This study searches for the biaxial strain in the (0001) plane that brings the density of MoC (WC type) to 8.535 g/cm³, to within 0.020 g/cm³, using r2SCAN calculations in VASP 6.6.1. Runs can be performed at -0.75, 0, +0.75 and +1.5 %, and at no settings in between.

We start at 0 %, where the calculation yields 8.640 g/cm³.

At this point the result is too high. It is known that stretching a crystal usually lowers its density. This points the search toward +0.75 %, where the value is 8.536 g/cm³. This meets the target of 8.535 g/cm³ within the tolerance, so the search stops after two runs.